We want the biaxial strain in the (001) plane at which TiW2 (Cmmm) has an in-plane stress of 2.61 GPa, give or take 0.50 GPa. I used PBE in VASP to find it. The settings available to me are -1.5, -0.75, +0.75 and +1.5 %, and nothing in between.

I started at -1.5 %. That gives -5.37 GPa. Right now the value is too low. Since more stretching needs more tensile stress, I moved to -0.75 %. The value there is -2.61 GPa.

From the last two runs, a linear estimate gives about +0.67 %. The closest available choice is +0.75 %. The result there is 2.32 GPa. This one is within the tolerance. The search is finished.

For reference, this is the full list of runs in order.

```
strain (%)  in-plane stress (GPa)
-1.5                        -5.37
-0.75                       -2.61
0.75                         2.32
```